Which of 14 crystals of space group P4/nmm that contain boron had a density of 8.7 g/cm³, within 0.3 g/cm³? To find out, we calculated the density of one candidate at a time, using PBE in VASP.

The table below lists the mean atomic mass of each candidate, which was already known before the search.

| candidate | mean atomic mass (u) |
|---|---|
| PbB | 109 |
| SrB | 49 |
| TbOsB | 120 |
| HfBF | 69 |
| Zr2B | 64 |
| Si2B | 22 |
| BI | 69 |
| PtReB | 131 |
| BP2 | 24 |
| ZnB2P | 29 |
| PbB2 | 76 |
| Pr2B | 98 |
| SiBF | 19 |
| BSe2 | 56 |

From earlier results we knew that, for crystals of space group P4/nmm that contain boron, the density mostly rose with the mean atomic mass. So when we needed a higher density, we looked at candidates with a higher mean atomic mass.

The first candidate was Zr2B, and its density came out as 6.4 g/cm³. Too low. We moved to a crystal with a higher mean atomic mass and chose PbB2, at 76 u. Its result was 8.6 g/cm³. This crystal met the target of 8.7 g/cm³ within the tolerance, so we stopped.